Among 10 crystals that contain iridium, one with a density of states near the Fermi level of 0.320 states/eV per atom within 0.040 states/eV per atom is sought. Each candidate is calculated separately using RPBE in GPAW 26.7.0.

For all candidates the mean atomic mass is known in advance. The values are:

| candidate | structure | mean atomic mass (u) |
|---|---|---|
| AlCuIr | half-Heusler | 94 |
| CuIr | R-3m | 128 |
| IrMo | P-3m1 | 144 |
| ScIrSi3 | I4mm | 64 |
| NiIrSi2 | P4mm | 77 |
| IrMo | WC type | 144 |
| IrSn | NiAs type | 155 |
| LaIrSi3 | I4mm | 83 |
| IrMo | R-3m | 144 |
| IrMo | CsCl type | 144 |

For crystals that contain iridium, earlier results indicate that the density of states near the Fermi level is mostly higher when the mean atomic mass is higher. This rule guided the next choice.

The search begins with IrMo (WC type), which gives 0.810 states/eV per atom.

Since the value is too high, the next candidate should have a lower mean atomic mass. CuIr (128 u) is chosen and gives 1.254 states/eV per atom.

The rule of thumb fails for CuIr, whose result is further from the target. So the mean atomic mass is not the only relevant quantity. Because the result is too high, ScIrSi3 is calculated next, as its mean atomic mass of 64 u is lower. It gives 0.310 states/eV per atom.

This is the crystal being searched for, and the search ends after three runs.